For S (R-3), we look for the pressure at which the minimum optical phonon frequency equals 101 cm⁻¹ within 2 cm⁻¹. Each run uses HSE06+D3 in VASP. The calculations cover only the settings 0, 0.5, 1 and 2 GPa.

The search opens with a run at 0 GPa. It yields 66 cm⁻¹. The search begins at one end of the available settings. The result lies below the target, which points the search inward. The run with 1 GPa follows and gives 85 cm⁻¹. The last two runs, joined by a straight line, point to roughly 1.84 GPa. We choose 2 GPa, the nearest available setting, and find 100 cm⁻¹. The result is close enough to the target of 101 cm⁻¹, so no further run is needed.

The table that follows records each of these runs, arranged in the order in which they took place.

| pressure (GPa) | min. optical phonon at Γ (cm⁻¹) |
|---|---|
| 0 | 66 |
| 1 | 85 |
| 2 | 100 |